In this example we search among 10 sheets that contain tin. The goal is a minimum direct gap of 0.370 eV, within 0.040 eV. We run rev-vdW-DF2 calculations in VASP, one candidate after another.

For each candidate, the mean nearest-neighbour distance has been calculated before. These values are collected below.

\begin{tabular}{lrr}
\hline
candidate & form & mean nearest-neighbour distance (Å) \\
\hline
GeSnSe3S & single layer & 2.564 \\
SnBi2Te2Se2 & single layer & 2.969 \\
InSnSbTe4 & single layer & 3.036 \\
Sn2BiSb3Te8 & 2 layers & 3.071 \\
BaSnPCl & single layer & 2.902 \\
PbSnS2 & 2 layers & 2.661 \\
CdSnSeS & 2 layers & 2.618 \\
SnBiSbSe4 & single layer & 2.903 \\
Hf2SnS6 & 2 layers & 2.527 \\
ZnSnSeS & 2 layers & 2.503 \\
\hline
\end{tabular}

For sheets that contain tin, a larger mean nearest-neighbour distance mostly goes with a smaller minimum direct gap. Earlier results show this. It helps us pick the next candidate.

Our first choice is SnBiSbSe4. For it we obtain 0.853 eV.

The target is lower than this. We move to a crystal with a larger mean nearest-neighbour distance. That is Sn2BiSb3Te8, at 3.071 Å. The result is 0.381 eV.

This crystal fits. The search is over.